### On the choice of thickness of a film with (110) faces that gives BN (zinc blende) a desired band gap

The question here is at which thickness of a film with (110) faces the band gap of BN (zinc blende) reaches 2.24 eV, within 0.04 eV, and calculations with PBEsol in Quantum ESPRESSO are used to answer it. It should be said that the structures were not relaxed in these calculations but had been relaxed beforehand with PBE. Runs are possible at no settings other than 3.8, 6.4, 9 and 11.5 Å, so the question can be answered only to within the spacing of this set.

The first run, at 11.5 Å, gives 2.39 eV. The search began at an end of the available settings, where the result proved too high. With every remaining option on the opposite side, the natural next step was 6.4 Å, and it produced 2.12 eV. Since the target falls between the values found at 6.4 Å and 11.5 Å, we try 9 Å, which lies between them, and obtain 2.21 eV. That is close enough to 2.24 eV, so no further run is needed.

The runs described above are collected in the following table in the order in which they were carried out.

```
thickness (Å)  band gap (eV)
11.5                    2.39
6.4                     2.12
9                       2.21
```